This search asks at which strain along [0001] under uniaxial stress ZrTaC2 (R-3m) reaches a mean nearest-neighbour distance of 2.2592 Å, within 0.0006 Å. CP2K with rev-vdW-DF2 supplies the values. The available runs use -1.2, 0, +1.2 and +2.4 %, and nothing lies in between.

The search begins at −1.2 %, which gives 2.2550 Å. At this point the value is too low. The next run uses 0 %, because stretching a crystal usually moves its atoms apart, and it gives 2.2589 Å. The result falls within the tolerance, which completes the search.